We wanted to find the biaxial strain in the (0001) plane at which AlBN2 (R3m) had a longitudinal speed of sound of 11.1 km/s, give or take 0.1 km/s. For that we ran PBEsol in Quantum ESPRESSO. Only the settings -1.5, 0, +1.5 and +3 % are admissible for the calculations.

Our first try was at 0 %, which came out at 11.6 km/s. The value was above the target, but a single point did not show the direction, so we tried +1.5 % next and got 11.2 km/s. This result was close enough to the target of 11.1 km/s, and the search ended after two runs.